### Adjusting biaxial strain in the (0001) plane to reach a target mean nearest-neighbour distance in Al2AsP (R3m)

The aim is to find the biaxial strain in the (0001) plane at which the mean nearest-neighbour distance of Al2AsP (R3m) reaches 2.4200 Å, within 0.0020 Å, using PBE calculations in VASP 6.6.1. For now, the runs are limited to the settings -2.4, -1.2, 0, +1.2 and +2.4 %.

Starting at 0 %, the calculation gives 2.4096 Å.

At present the value is too low. Physics tells us that stretching a crystal usually moves its atoms apart, so +1.2 % comes next. Its result is 2.4198 Å. Being within the tolerance, this result concludes the search.